Goal: find the pressure at which Rb2CdPbCl6 (P4/mmm) has a lattice parameter c of 10.37 Å (±0.02 Å). All runs used PBEsol in VASP 6.6.1. Runs are only available at 0, 1.5, 3 and 4.5 GPa.

Starting at 0 GPa: 10.65 Å. So far the result is too high. Because pressure usually shortens the lattice parameters, the setting moves to 1.5 GPa, which gives 10.49 Å. The last two runs, joined by a straight line, put the target near 2.6 GPa. The closest available, 3 GPa, gives 10.36 Å. That meets the target: 3 GPa gives 10.36 Å, against 10.37 Å, after three runs.